Search over pressure for a chosen effective hole mass of Ta2MoO8 (Cmm2)

The task is to find the pressure at which Ta2MoO8 (Cmm2) has an effective hole mass of 2.29 mₑ, to within 0.01 mₑ. I use PBEsol in VASP for the runs. The available settings are 0, 5, 10 and 15 GPa. I cannot run the calculation at any other value.

Starting at 0 GPa, I get 2.40 mₑ. Because the first run, at the end of the range, gave a value that was too high, I could only move in one direction. I chose 5 GPa and obtained 2.34 mₑ. A straight line through the last two runs reaches the target at about 9.2 GPa. The nearest available setting is 10 GPa, which gives 2.30 mₑ. With that, the target is met and no further runs are needed.